The volume per atom of TiNb3O8 (Cmmm) as a function of strain along [010] under uniaxial stress

At which strain along [010] under uniaxial stress does the volume per atom of TiNb3O8 (Cmmm) come to 11.494 Å³, within 0.010 Å³? We answer this with PBE calculations in the unnamed code. Runs are available at -4.5, -3, -1.5 and 0 % and at no other setting.

The search begins at 0 %, which gives 11.671 Å³.

It is known that stretching a crystal usually gives it more volume. As the present result is too high, the search continues with -3 % and finds 11.493 Å³.

The value is close enough to the target, so the search concludes after two runs.